At which share of Mg replaced by Ba does MgO (rock salt) attain a mean nearest-neighbour distance of 2.51 Å within 0.03 Å? I address this question with PBEsol in VASP 6.6.1. The settings available to me were 0, 25, 50, 75 and 100 %, and I have no results in between.

A first calculation at 100 % results in 2.74 Å. I began at an extreme of the setting range and obtained a value above the target. That left settings on one side only, and I continued with 50 %, which yielded 2.52 Å. This is close enough to 2.51 Å to meet the tolerance, and I stopped there.